Target: an effective electron mass of 0.107 mₑ ± 0.007 mₑ, sought among 11 crystals of space group P3m1 that contain sulfur. Each candidate is a separate PBE calculation in the unnamed code. The candidates and their band gaps, as obtained in earlier calculations, are as follows:

| candidate | band gap (eV) |
|---|---|
| Zn3CdSe2S2 | 0.7 |
| Zn3Cd3Se5S | 0.7 |
| MgS | 3.4 |
| Mg3Cd3Se2S4 | 1.7 |
| Zn4Cd4SeS7 | 1.1 |
| Cd3HgSeS3 | 0.3 |
| Mg3ZnHg2S6 | 1.0 |
| Zn6TeSe4S | 0.3 |
| ZnBe2Cd3Se5S | 0.7 |
| Cd4Pb2TeS5 | 0.9 |
| Mg2ZnCd3Se5S | 0.9 |

Earlier work on crystals of space group P3m1 that contain sulfur suggests that their band gaps and effective electron masses mostly rise together, a larger band gap going with a larger effective electron mass. That guided the selection here.

1. A first calculation for MgS returns 0.263 mₑ.
2. As the result exceeds the target, the next candidate has a smaller band gap. Mg3Cd3Se2S4 (1.7 eV) yields 0.181 mₑ.
3. The value is above the target, so Zn3CdSe2S2 is chosen for its smaller band gap of 0.7 eV. Its result is 0.109 mₑ.

The search ends with this crystal, whose result is within the tolerance.